The aim is a crystal with a band gap of 0.730 eV, within 0.040 eV, chosen from 12 crystals that contain indium. Candidates are calculated one by one with PBEsol in VASP 6.6.1.

From earlier calculations I already know the volume per atom of each candidate:

\begin{tabular}{lrr}
\hline
candidate & structure & volume per atom (Å³) \\
\hline
Ti4Al3In & Cmmm & 16.4 \\
YSc2InN4 & P2/m & 12.3 \\
LaAl2InO6 & R32 & 10.4 \\
In6SbAs2P3 & P31m & 27.7 \\
GaInTe2 & P4/mmm & 27.0 \\
GaInCdO4 & R3m & 12.8 \\
Al5In3P8 & P3m1 & 22.2 \\
ScInCu2O4 & P-3m1 & 13.1 \\
ZnInAsTe & R3m & 28.2 \\
In4Sb2PN & Pmm2 & 26.5 \\
ScAl2In3N6 & P2/m & 11.0 \\
YAlIn2N4 & I-4m2 & 12.1 \\
\hline
\end{tabular}

I rely on a pattern seen earlier for crystals that contain indium: those with a larger volume per atom mostly show a smaller band gap.

To begin, I calculate In6SbAs2P3 and obtain a band gap of 0.000 eV.

Too low, then. I move to Ti4Al3In, whose volume per atom is smaller at 16.4 Å³, and get 0.000 eV.

That is too low, so I turn to a crystal with a smaller volume per atom: ScAl2In3N6, at 11.0 Å³. It gives 0.968 eV.

From a linear estimate based on the last two results, the target should lie near a volume per atom of 12.3 Å³. The closest remaining candidate is YSc2InN4 (12.3 Å³). It gives 0.693 eV.

That meets the target 0.730 eV within the tolerance, so the search ends with this crystal.